### The in-plane stress of Zn3HgTe2Se2 (P3m1) as a function of the biaxial strain in the (0001) plane

To determine the biaxial strain in the (0001) plane at which Zn3HgTe2Se2 (P3m1) attains an in-plane stress of −2.73 GPa, within 0.30 GPa, a series of PBE calculations was carried out in VASP. Calculations are available only at -3, -1.5, +1.5 and +3 %, so the search is confined to these settings.

At +3 %, the initial run yields 2.27 GPa. It is known that more stretching needs more tensile stress. As the result so far was too high, the search continued with +1.5 %, yielding 1.21 GPa. From the last two runs, a linear estimate puts the target at roughly −4.1 %. The closest setting that can be used is −3 %, where the value is −2.77 GPa. That result falls within the tolerance, which brought the search to an end.